Which of these 9 crystals of space group Pm reaches a band gap of 3.349 eV? A miss of up to 0.060 eV is allowed. We compute the band gap of one candidate after another, using SCAN in GPAW. Structural relaxation was done first, with r2SCAN, not with the method used for the values here. The mean atomic mass of each candidate is known in advance. Here it is.

| candidate | mean atomic mass (u) |
|---|---|
| Al5InAs5P | 55 |
| Al4In2As5P | 62 |
| NbMoSi2Ge2 | 65 |
| NiPd2PtSi4 | 72 |
| AlGaB4N6 | 19 |
| AlIn5As5P | 84 |
| In2Ag2Au3Sb3 | 140 |
| AlGa2BP2N2 | 33 |
| Zr3Ti5Si8 | 46 |

Among crystals of space group Pm, a higher mean atomic mass mostly goes with a smaller band gap. We use this to choose the next candidate.

Start with NbMoSi2Ge2. The calculated band gap is 0.000 eV. A lower mean atomic mass should bring the value up. So we try AlGaB4N6, at 19 u. The result is 3.378 eV. That matches 3.349 eV. The search ends after two runs.